### Which of the films that contain strontium has the wanted surface energy

Find which of 12 films that contain strontium has a surface energy within 0.03 J/m² of 0.41 J/m². Each candidate is calculated in turn, using SevenNet-0 in SevenNet.

From earlier calculations, the mean nearest-neighbour distances of the candidates are as follows.

```
candidate          crystal structure    film  mean nearest-neighbour distance (Å)
Sr2CuO3(100)                    Immm   7.1 Å                                2.086
Sr2MgSb2(100)                 Cmc2_1   7.1 Å                                3.008
SrAuBi(11-20)               P6_3/mmc   7.3 Å                                2.966
SrBi3(111)                Cu3Au type   8.6 Å                                3.414
SrO(001)                   rock salt  15.6 Å                                2.538
Sr2ZrHfO6(100)                  I4/m  11.5 Å                                2.138
Sr2ZnCu2S2O2(100)             I4/mmm   4.0 Å                                2.230
BaSrZr2O6(100)                 I-42m   5.8 Å                                2.132
SrCu2O3(100)                    Cmmm   7.8 Å                                2.005
SrCo2P2(101)                  I4/mmm  10.6 Å                                2.366
BaSrHf2O6(100)                 I-42m  11.6 Å                                2.147
SrTiO3(100)                   I4/mcm   5.6 Å                                1.975
```

In earlier results for films that contain strontium, the mean nearest-neighbour distance and surface energy mostly move in opposite directions, a larger mean nearest-neighbour distance going with a lower surface energy. This shapes the choice.

We begin with SrCo2P2(101), which gives 0.79 J/m².

The value is too high. Moving to a larger mean nearest-neighbour distance, SrAuBi(11-20) (2.966 Å) gives 0.40 J/m².

This crystal therefore meets the requirement, which ends the search.